We want to find the share of In replaced by Ga at which ScIn3O6 (R3) has a volume per atom of 10.40 Å³, with a tolerance of 0.10 Å³. To do this, we run PBEsol calculations in Quantum ESPRESSO 7.5 at several settings. Runs were not possible at arbitrary settings. We could use 0, 33.3, 66.7 and 100 % and no others.

Our first calculation is at 0 %. The result is 12.39 Å³. With the starting setting at one extreme and its result too high, the remaining options all lay in one direction. Following that direction, 66.7 % was run next and gave 10.80 Å³.

That was a step the right way, yet too small. The next run is further on, at 100 %, and it yields 10.17 Å³. Here the search stops without success. Settings 66.7 % and 100 % sit next to each other, and their results fall on either side of 10.40 Å³, but neither is close enough. The nearer one is 100 %, which gave 10.17 Å³. Drawing a straight line between the two results puts the target at roughly 88 %.

The table below lists every run described above, in the order in which it was made.

| share replaced (%) | volume per atom (Å³) |
|---|---|
| 0 | 12.39 |
| 66.7 | 10.80 |
| 100 | 10.17 |